The transverse strain of ZrHfTi2O8 (Pm) depends on the strain along [001] under uniaxial stress. We seek the setting that gives 0.4 %, within 0.1 %, using calculations with PBEsol in VASP. The admissible settings for a run are -2, -1, +1 and +2 %. No other values can be treated.

We begin at +1 %, which yields -0.4 %. As the value found so far is too low and a crystal that is stretched in one direction usually shrinks across it, the search continues with -2 %. The result at this setting is 0.8 %. Drawing a straight line through the two most recent points, we expect the target at roughly -1.0 %. The closest setting we can use is -1 %. It gives 0.4 %. This value is close enough to 0.4 %, and the search is complete after three runs.